The question addressed here is at which share of Ca replaced by Pb the longitudinal speed of sound of CaSe (rock salt) reaches 3.660 km/s, within 0.090 km/s, and it is answered by PET-OMAD-S calculations in UPET. Calculations are available only at 0, 25, 50, 75 and 100 %, so the answer can be given only in terms of these settings.

The first run, at 0 %, gives 4.819 km/s. The opening run used a setting at the limit of the range, and its value turned out to be too high. This left only one side of the range open, so the search moved on to 25 %, where the value was 4.220 km/s. A linear estimate from the two latest runs gives about 48 % for the target, and the nearest available setting, 50 %, produces 3.644 km/s. With this value inside the tolerance, the search is complete, having taken three runs in total.